Finding the biaxial strain in the (0001) plane that gives ZrSn4Se2S8 (P3m1) a chosen volume per atom

At which biaxial strain in the (0001) plane does the volume per atom of ZrSn4Se2S8 (P3m1) reach 23.155 Å³, to within 0.020 Å³? Calculations with PBE+D3(BJ) in GPAW 26.7.0 are used to find out. Runs are possible at 0, +0.5, +1 and +1.5 % and at no other settings.

The search starts at 0 %. The result there is 22.877 Å³.
As things stand the result is too low. We know that stretching a crystal usually gives it more volume, and this points towards +1 %. That setting gives 23.142 Å³.
The result falls within the tolerance, so no further runs are needed. In all, two runs were made.